Locating the strain along [0001] under uniaxial stress at which Y2Ni3PCl (R3m) reaches a set transverse strain

Find the strain along [0001] under uniaxial stress for which the transverse strain of Y2Ni3PCl (R3m) is 0.8 %, to within 0.1 %. The transverse strain comes from PBE calculations in VASP. The available settings are -2, -1, +1 and +2 %. There are no runs at any other setting.

The first run is at +2 % and gives -0.8 %. Current value: too low. The physics says that a crystal that is stretched in one direction usually shrinks across it, so the next setting is +1 %, and it yields -0.4 %.

A straight line through the last two runs reaches the target at about -2.0 %. The nearest available setting is -2 %, which gives 0.8 %. Inside the tolerance. The search finishes after three runs.